Out of 12 crystals of three elements, we wanted the one whose bulk modulus is 188.21 GPa, give or take 8.00 GPa. Each candidate was calculated in turn with PBE, using CP2K 2026.2. Previous calculations provide the mean nearest-neighbour distance of all candidates, as follows:

| candidate | structure | mean nearest-neighbour distance (Å) |
|---|---|---|
| RuWC2 | P3m1 | 1.989 |
| LuTaO4 | I4_1/amd | 1.910 |
| TaNbN2 | P-6m2 | 2.226 |
| Pd2SiGe | P2_1/m | 2.483 |
| In3Sb2P | I-4m2 | 2.756 |
| Sr4Te3Se | Pm-3m | 3.311 |
| Ga3SbAs2 | Imm2 | 2.528 |
| NbAg3S4 | P-43m | 2.434 |
| Si2CO6 | C2 | 1.498 |
| CaTaO3 | cubic perovskite | 2.168 |
| Al2AsP | P3m1 | 2.415 |
| GaAgSi | half-Heusler | 2.651 |

Earlier results for crystals of three elements show that those with a larger mean nearest-neighbour distance mostly have a lower bulk modulus. That gives a sensible way to choose which candidate to try.

For the first run I took Pd2SiGe, and the result is 129.20 GPa. Too low, so the next choice is a crystal whose mean nearest-neighbour distance is smaller. That is CaTaO3, at 2.168 Å, and it comes out at 188.14 GPa. This crystal is the answer, since its result is within the tolerance of the target.